**Tuning the maximum zone-centre phonon frequency without LO shift of AuSn (NiAs type) by biaxial strain in the (0001) plane**

The aim is the biaxial strain in the (0001) plane that brings the maximum zone-centre phonon frequency without LO shift of AuSn (NiAs type) to 146 cm⁻¹ within 1 cm⁻¹. The calculations use PET-OMat-S in UPET. Calculations are available only at -2.4, -1.2, 0, +1.2 and +2.4 %.

Starting at 0 %, we obtain 153 cm⁻¹. The result lies above the target. To establish the direction, a second run at -2.4 % is needed, and it gives 139 cm⁻¹. A straight line through the last two runs reaches the target at about -1.2 %. The nearest available setting, -1.2 %, gives 146 cm⁻¹. This result lies within the tolerance, which ends the search after three runs.